Strain along [010] under uniaxial stress as a control on the uniaxial stress of Sr2ZnWO6 (P2_1/c)

For Sr2ZnWO6 (P2_1/c), the question is which strain along [010] under uniaxial stress yields a uniaxial stress of -2.7 GPa within 0.3 GPa. Calculations with PET-MAD-S 1.6, carried out in UPET, provide the answer. No settings other than -1.5, -0.75, +0.75 and +1.5 % were considered in the runs.

Starting at -0.75 %, the result is -1.4 GPa. The current value is too high, and the physics offers a clear guide here: more stretching needs more tensile stress. Following this, the search turns to -1.5 %, where the value is -2.7 GPa. With the result now inside the tolerance, the search ends. It required two runs in all.